Which of 11 crystals of space group Pm has a shear modulus of 54 GPa, within 2 GPa? The shear modulus is calculated with PET-OMAD-S in UPET, one candidate at a time. For each candidate, the volume per atom is known from earlier calculations:

```
candidate      volume per atom (Å³)
NbZn2BiN4                    13.071
Al3InSb2As2                  27.105
Al2GaIn2As3P2                23.812
Al2GaInSb4                   30.252
B12Bi2SbAs3P6                13.691
Al3Ga3In2N8                  12.000
Ta3NbSe6                     19.434
Al5GaAs2P4                   21.178
Hf2Si3GeN8                   12.548
Pd4SiGe3                     15.488
Li6MoSiO8                    10.504
```

Among crystals of space group Pm, a larger volume per atom has mostly gone with a lower shear modulus in earlier results. The choice of the next candidate relies on this, within crystals of space group Pm only.

Starting with Al5GaAs2P4, the calculated shear modulus is 40 GPa. Too low: the search moves to a smaller volume per atom, choosing Pd4SiGe3 (15.488 Å³). The result is 50 GPa. Linear estimate: a volume per atom of about 13.212 Å³. The nearest remaining candidate, NbZn2BiN4 (13.071 Å³), gives 54 GPa. With this result the crystal meets the target of 54 GPa, after three runs in all.